For Ti2SnPb3O9 (P4/mmm), the pressure is sought at which the lattice parameter a equals 3.90 Å to within 0.01 Å. The calculations use PBEsol in VASP 6.6.1. Runs may be made at 0, 3, 6 and 12 GPa. No other settings are possible.

Starting at 0 GPa, the result is 3.98 Å. It is known that pressure usually shortens the lattice parameters. With the current value too high, this points to 3 GPa as the next setting, which gives 3.96 Å. A straight line through the last two runs reaches the target at about 12.0 GPa. The nearest setting available is 12 GPa, which gives 3.90 Å. This value meets the tolerance, and no further runs are needed.